Here 10 crystals of space group P-4m2 are searched for a minimum optical phonon frequency of 89.1 cm⁻¹, within 6.0 cm⁻¹, with one candidate at a time calculated by PBEsol in VASP. The bulk modulus of each candidate is known from earlier calculations and is listed below.

| candidate | bulk modulus (GPa) |
|---|---|
| Si7C | 108 |
| Cd3HgTe4 | 42 |
| MgZnO2 | 133 |
| BeHgS2 | 76 |
| Zr3HfO8 | 195 |
| In2PN | 91 |
| CuAgCl2 | 47 |
| TiSnC2 | 149 |
| Al3CuP2S2 | 89 |
| Al3InSb2As2 | 58 |

The choice is guided by earlier results for crystals of space group P-4m2: in these, a higher bulk modulus mostly comes with a higher minimum optical phonon frequency. The first candidate is Si7C, and its minimum optical phonon frequency comes out as 103.7 cm⁻¹. Next, because the value is too high, comes In2PN, whose bulk modulus of 91 GPa is lower. Its result is 85.3 cm⁻¹. The crystal thus meets the target within the tolerance, and the search ended.